The aim is a strain normal to the plane of 0.82 % (tolerance 0.08 %) for Mg3Te2Se (P3m1), to be reached by adjusting the biaxial strain in the (0001) plane. All runs are carried out with VASP at the PBEsol level. Calculations are available only at the settings -1, -0.5, +0.5 and +1 %.

The first run, at +1 %, gives -0.84 %.

A value that is too low has been obtained up to this point. Given that a crystal that is stretched in a plane usually gets thinner across it, the next run is made at -0.5 %. The result is 0.42 %.

A linear estimate from the last two results places the target near -0.98 %. The closest setting available is -1 %, which yields 0.84 %.

The run at -1 % gives 0.84 %, which satisfies the target. In all, three runs were required.